Adjusting biaxial strain in the (0001) plane to reach a target band gap in In2SeS (P-6m2)

We want the biaxial strain in the (0001) plane at which In2SeS (P-6m2) has a band gap of 1.350 eV, with a tolerance of 0.040 eV. Each run is an r2SCAN+rVV10 calculation in VASP 6.6.1. Only the following settings can be used in a run: -2, -1, 0 and +2 %.

At 0 %, the first run gives 0.975 eV. This is too low. One run does not show which direction to go, so a second run is made at -1 %. It gives 1.153 eV. A straight line through the last two runs reaches the target at about -2.1 %. The nearest available setting is -2 %, and it gives 1.341 eV. The value is close enough to the target of 1.350 eV, so no further run is needed.